My aim in this section is to find the share of W replaced by Mo at which W2Se3S (single layer) attains a band gap of 1.24 eV, to within 0.01 eV. The calculations were done with BLYP, using VASP. The available data are limited to the settings 0, 25, 50, 75 and 100 %.

A first calculation at 100 % yields 1.22 eV.

I began at one end of the range of settings, and the result there was too low. All remaining candidates lie on the opposite side, so the second run uses 75 %. It gives 1.24 eV.

That is close enough to 1.24 eV, and the search is complete.